**The biaxial strain in the (001) plane needed for a chosen maximum zone-centre phonon frequency without LO shift in NaAlSi (P4/nmm)**

The question is at which biaxial strain in the (001) plane the maximum zone-centre phonon frequency without LO shift of NaAlSi (P4/nmm) reaches 412.5 cm⁻¹, within 1.0 cm⁻¹. We answer it with PBEsol calculations in VASP. Any run has to use one of -2, -1, 0, +1 and +2 %. Settings in between are not available.

The first run, at -1 %, gives 406.6 cm⁻¹. The value falls short, but one run gives no direction. At 0 % we get 399.8 cm⁻¹. A straight line through the last two runs reaches the target at about -1.9 %. The nearest available setting is -2 %, and it gives 412.6 cm⁻¹. That lands within the tolerance around the target 412.5 cm⁻¹, and we stop.